For HfSnTe4 (I-4), runs with PBE in GPAW 26.7.0 search for the biaxial strain in the (001) plane that brings the strain normal to the plane to 2.298 %, within 0.200 %. Runs are possible only at -2.4, -1.2, +1.2 and +2.4 %.

First run: +1.2 %, giving −1.138 %. So far the result is too low. Because a crystal that is stretched in a plane usually gets thinner across it, the search turns to −2.4 %. The run there gives 2.261 %. The target of 2.298 % is met within the tolerance, and the search is complete after two runs.